For SrSnO3 (cubic perovskite), the biaxial strain in the (111) plane is sought at which the minimum direct gap equals 4.0 eV within 0.1 eV. All runs use HSE06 in VASP 6.6.1. Runs exist for -1.5, 0, +1.5 and +3 % only.

A first calculation at +1.5 % returns 3.6 eV. Too low, and with only one point the trend is unknown. A run at +3 % gives 3.2 eV.

The last two runs, joined by a straight line, point to roughly 0.0 %. 0 % is the closest setting available and yields 4.0 eV. The search is complete after three runs, since the result lies within the tolerance.